We search 14 crystals of two elements for one whose effective electron mass equals 0.52 mₑ within 0.01 mₑ. Each candidate requires a calculation with PBEsol+D3, carried out in SIESTA. Values of the band gap from earlier calculations are available for all candidates and are listed below.

```
candidate     structure  band gap (eV)
MgF2             rutile          6.711
NaBr          rock salt          4.306
SiC         zinc blende          1.234
SrO           rock salt          3.147
Ga2O3              C2/m          2.111
Na2Te      antifluorite          2.210
NaH           rock salt          3.696
NaCl          rock salt          5.157
KF            rock salt          6.219
KH            rock salt          3.239
MgS              P6_3mc          3.457
Li3Sb             Fm-3m          0.708
Li2Te      antifluorite          2.689
Rb2Te      antifluorite          2.051
```

In earlier results for crystals of two elements, the band gap and the effective electron mass mostly rise together: a larger band gap goes with a larger effective electron mass. This is used to select the next candidate. The first candidate is SrO, and its effective electron mass comes out as 0.48 mₑ. The value is below the target, which points to a larger band gap. Accordingly, NaH (band gap 3.696 eV) is calculated and gives 0.45 mₑ. This departs from the rule of thumb: NaH lies further from the target. The band gap is thus not the only factor, and the search proceeds. Since the value lies below the target, NaCl follows, with its larger band gap of 5.157 eV. It yields 0.39 mₑ. For NaCl, the value moved away from the target, contrary to the rule of thumb. Evidently the band gap does not decide the outcome alone, and the search goes on. Since the value lies below the target, MgF2 follows, with its larger band gap of 6.711 eV. It yields 0.52 mₑ. Since this is within the tolerance, this crystal is the one that was looked for.